Calculations with PBE in VASP 6.6.1 were made to find at which pressure the volume per atom of Sr2Ti3PbO9 (P4/mmm) would come to 12.31 Å³, with a tolerance of 0.05 Å³. Calculations could be performed at 0, 4, 8 and 16 GPa, and at these settings alone.

At 4 GPa, the first calculation yielded 12.06 Å³. The current result was too low. As pressure lowers the volume per atom, the setting was moved to 0 GPa, where the value came out at 12.33 Å³.

Since the value was within the tolerance, the search concluded, having required two runs in all. Interpolating between the runs, exactly 12.31 Å³ would have been reached at about 0.30 GPa.